You wanted to know what biaxial strain in the (0001) plane brings the minimum direct gap of MoTeSe (P-6m2) to 0.491 eV, give or take 0.020 eV. I ran rev-vdW-DF2 calculations in VASP to find out. Bear in mind that the only settings available for runs are -2.4, -1.2, 0, +1.2 and +2.4 %.

To begin with I did a run at -2.4 % and got 0.865 eV. The first run used a setting at one end of the range, and its result was too high. That leaves only the settings on one side, so I tried 0 % next, which gave 0.598 eV. A linear estimate from the last two points puts the target at roughly +1.0 %, so the next run was at +1.2 %, the closest available setting, giving 0.483 eV. That falls within the tolerance, so no further runs were needed.